## Finding the pressure that gives NaLaHf2O6 (P4/mmm) a chosen lattice parameter c

At what pressure does the lattice parameter c of NaLaHf2O6 (P4/mmm) reach 8.250 Å, within 0.005 Å? We answer this with calculations using PBE in VASP. Only the following settings are available for runs: 0, 3, 6 and 9 GPa.

The first run, at 0 GPa, gives 8.288 Å. Because pressure usually shortens the lattice parameters, a result that is too high points toward 6 GPa. Running at 6 GPa, we obtain 8.212 Å.

Drawing a straight line through the last two results, we expect the target near 3.0 GPa. We run at 3 GPa, the closest setting available, and obtain 8.249 Å. This result is close enough to the target of 8.250 Å, and we stop here after three runs.